The task is to find the biaxial strain in the (001) plane for which the volume per atom of Ti2SiGeO8 (Imm2) equals 9.152 Å³, allowing 0.020 Å³. Runs are done with r2SCAN in VASP. The available settings are -3, -2, -1 and 0 %. No runs are possible between or beyond them.

Starting at 0 % gives 9.506 Å³.
The result is too high, and stretching a crystal usually gives it more volume. Moved to −2 % accordingly, which gives 9.259 Å³.
The last two runs, joined by a straight line, meet the target at roughly −2.9 %. Using −3 %, the nearest available, gives 9.142 Å³.
Inside the tolerance, so search finished. Total: three runs.